# Selecting from crystals that contain germanium by effective electron mass

Which of 12 crystals that contain germanium has an effective electron mass of 0.18 mₑ, within 0.02 mₑ? The effective electron mass is calculated for one candidate at a time with HSE06 in VASP. Known values of band gap, from earlier calculations, are collected in the table below for all candidates.

```
candidate          band gap (eV)
GeC (zinc blende)           2.41
GePbTe2 (Pm)                0.92
Hf2SiGeO8 (P2/c)            6.93
MgGeS3 (R-3)                1.88
Ti2SiGeO8 (I-4m2)           4.42
Ge3PbTe4 (R3m)              0.87
MgGeN2 (R-3m)               1.33
HfGeO4 (I4_1/amd)           6.35
GeSnS4 (P222_1)             3.43
ZnGeSb2 (I-42d)             0.49
ZnGeO3 (R-3)                4.45
CdGeAs2 (I-42d)             0.48
```

Since earlier results for crystals that contain germanium show a larger effective electron mass mostly where the band gap is larger, the candidates are chosen with this in mind.

The first candidate is MgGeS3, with an effective electron mass of 0.52 mₑ.

Too high. Moving to a smaller band gap, the next choice is GePbTe2 (0.92 eV), which yields 0.17 mₑ.

With this crystal found, the search is complete after two runs.